### Matching a wanted transverse speed of sound within crystals of space group P4/mmm that contain oxygen

This search goes through 10 crystals of space group P4/mmm that contain oxygen looking for a transverse speed of sound of 3.7 km/s, within 0.1 km/s. We run MACE-MPA-0 in MACE 0.3.16 on one candidate at a time. Here is the mean atomic mass of each candidate, which we already know:

| candidate | mean atomic mass (u) |
|---|---|
| MnCd3O4 | 57.0 |
| Ba2ZnHgO4 | 75.6 |
| La3Al2CoO9 | 44.9 |
| MgCdO2 | 42.2 |
| LaYTi2O6 | 42.0 |
| BaHf2SnO6 | 70.9 |
| CaCdO2 | 46.1 |
| Sr2GaSbO6 | 46.3 |
| Ba2TaSbO6 | 67.3 |
| SrCdO2 | 58.0 |

Earlier results for crystals of space group P4/mmm that contain oxygen show that those with a higher mean atomic mass mostly have a lower transverse speed of sound. We use this to guide the choice.

1. We began with CaCdO2, whose transverse speed of sound comes out at 3.2 km/s.
2. The result is below the target, so the next pick has a lower mean atomic mass. That is LaYTi2O6, with 42.0 u, and it gives 3.7 km/s.

So this is the crystal we were looking for, and the search ends after two runs.